Which of 11 crystals of four elements has a volume per atom of 17.17 Å³, within 0.90 Å³? This is found by calculations with r2SCAN in the unnamed plane-wave code, one candidate at a time.

Known values of mean atomic mass are given for all candidates in the following table.

```
candidate,structure,mean atomic mass (u)
ZrSiGe2N4,I-4,40.07
Sr4Ca2Li3Pt3,P1,86.39
Sn3Pb3Te5S,Pmmm,137.32
LaFeAsO,P4/nmm,71.42
HfCoNiSi2,I-4m2,70.46
ZrTiV2O8,P1,30.75
HfTiSi3Ge,C2,63.87
KScTi2O6,Amm2,27.58
Ta2WMoC4,Amm2,86.22
Ge2Bi2Te4Se,Cm,128.07
LiAuB2C2,P-3m1,41.59
```

For crystals of four elements, earlier results indicate that mean atomic mass and volume per atom mostly rise together. The candidates are chosen with this in mind.

1. A first calculation is made for LiAuB2C2. It gives 10.88 Å³.
2. The result is too low. A higher mean atomic mass is therefore sought. HfTiSi3Ge is chosen (63.87 u), and it gives 15.46 Å³.
3. From a straight line through the last two results, about 72.19 u is expected for the mean atomic mass. LaFeAsO is nearest among those left, with 71.42 u. It gives 17.21 Å³.

This crystal meets the requirement. The search is finished after three runs.